# VCl3 (single layer): finding the biaxial strain in its plane that gives the wanted mean nearest-neighbour distance

We want the mean nearest-neighbour distance of VCl3 (single layer) to be 2.382 Å, give or take 0.001 Å. The setting we change is the biaxial strain in its plane. Each run is a PBE calculation in Quantum ESPRESSO 7.5. Keep the available settings in mind. They are -1.2, 0, +1.2 and +2.4 %, and nothing in between.

Our first setting is +1.2 %. It gives 2.389 Å.

With the value too high, we look to what we know: stretching a crystal usually moves its atoms apart. This points to 0 %, which gives 2.382 Å.

Good, that is within the tolerance. No more runs are needed.